## Picking from crystals that contain carbon the crystal closest to a target effective electron mass

Target: an effective electron mass of 0.656 mₑ, give or take 0.040 mₑ. Candidates: 10 crystals that contain carbon. Method: PBE in Quantum ESPRESSO 7.5, one crystal per run.

Here is the minimum direct gap of each candidate, known from earlier calculations:

```
candidate    structure  minimum direct gap (eV)
K2CO3             C2/c                    3.766
CaCO3             Pnma                    4.739
HfC        zinc blende                    0.302
Ag2CO3            C2/c                    1.644
CO2             P3_221                    6.276
Li2CO3            C2/m                    4.750
ZnCO3             R-3c                    4.543
Si3CO8              C2                    5.848
Si2SnCO8            C2                    2.909
Si4PbC5            R3m                    0.999
```

Earlier results on crystals that contain carbon link the two properties. Where the minimum direct gap is larger, the effective electron mass is mostly larger as well, and this guides which candidate to try.

K2CO3 first. Its effective electron mass is 0.603 mₑ. The result is below the target, so we move to a larger minimum direct gap. ZnCO3 has 4.543 eV and gives 0.658 mₑ. That fits, so the search stops with this crystal after two runs.